The search looks among 11 crystals that contain niobium for one with a formation energy of −1.6439 eV/atom ± 0.0700 eV/atom. Candidates are calculated one by one with PBEsol in GPAW.

The table below lists the mean nearest-neighbour distance of every candidate, taken from earlier calculations.

| candidate | structure | mean nearest-neighbour distance (Å) |
|---|---|---|
| NbGe2SbO6 | Amm2 | 1.94 |
| Ta3Nb3Al2 | R32 | 2.65 |
| Ti3Nb3Si2C4 | P3m1 | 2.23 |
| TaNbC2 | Imma | 2.22 |
| NbSi2 | fluorite | 2.59 |
| Ti2TaNbSi8 | C222 | 2.54 |
| NbGaNi2 | P4/mmm | 2.52 |
| ZrTiNbN3 | P3m1 | 2.17 |
| NbCu | CsCl type | 2.68 |
| NaNbSe2 | P6_3/mmc | 2.68 |
| TiNbAs2Cl2 | P2/m | 2.49 |

Earlier results for crystals that contain niobium show that those with a larger mean nearest-neighbour distance mostly have a higher formation energy. This guides the choice of candidates.

1. The first candidate is Ti3Nb3Si2C4, with a formation energy of −0.7885 eV/atom.
2. To bring the value down, NbGe2SbO6 is chosen for its smaller mean nearest-neighbour distance of 1.94 Å. It yields −1.5748 eV/atom.

With this result the crystal in question is found, after two runs.